We have 10 crystals of space group Cmcm and want one whose formation energy is −3.1217 eV/atom, give or take 0.1000 eV/atom. The formation energy is calculated with PBEsol in GPAW, one candidate at a time. Here is the mean atomic mass of each candidate, which we already know:

| candidate | mean atomic mass (u) |
|---|---|
| BaFe2S3 | 57.5 |
| ZnCu2 | 64.2 |
| Na2PdAs2 | 60.4 |
| Ni2AuSn | 108.3 |
| CdAgAsO4 | 51.3 |
| AgNbO3 | 49.8 |
| TaNbO5 | 50.6 |
| SrCuTeO | 73.7 |
| Mg3CdF8 | 28.1 |
| BaTe2O6 | 54.3 |

In earlier results for crystals of space group Cmcm, those with a higher mean atomic mass have tended to show a higher formation energy, and we use that to choose the next candidate.

1. First up is ZnCu2, with a formation energy of −0.0881 eV/atom.
2. To bring the value down to the target, we chose a crystal with a lower mean atomic mass, namely Mg3CdF8 at 28.1 u. The result is −3.1568 eV/atom.

That matches the target of −3.1217 eV/atom, so this crystal is our answer and the search is done.